Among 13 crystals that contain nitrogen, we look for one whose effective hole mass lies within 0.05 mₑ of 1.20 mₑ. The calculations use VASP at the PBE level, one candidate at a time.

For reference, the table below lists the band gap of every candidate, taken from earlier calculations.

\begin{tabular}{lrr}
\hline
candidate & structure & band gap (eV) \\
\hline
YAl7N8 & P3m1 & 2.6 \\
YAl2InN4 & P3m1 & 1.4 \\
Y6AlN7 & C2/m & 0.4 \\
Ga4InN5 & R3m & 0.5 \\
Al5GaIn2N8 & P3m1 & 0.9 \\
Mg3ZnSi2Ge2N8 & P1 & 3.0 \\
YAl4GaN6 & C2 & 3.0 \\
ScGa6InN8 & P-42m & 1.5 \\
ScB3N4 & P-43m & 2.9 \\
YScAlN3 & I4mm & 0.4 \\
ScGaIn2N4 & P3m1 & 0.8 \\
ScAl3N4 & Pm-3m & 2.1 \\
CaMgHN & C2 & 2.3 \\
\hline
\end{tabular}

The choice of candidate is guided by earlier results for crystals that contain nitrogen: in these, the band gap and effective hole mass mostly rise together, so a larger band gap points to a larger effective hole mass.

1. We begin with YAl2InN4, which gives 0.66 mₑ.
2. Too low. The next choice is CaMgHN, whose band gap of 2.3 eV is larger, and it yields 1.18 mₑ.

With this result inside the tolerance, the crystal sought has been found.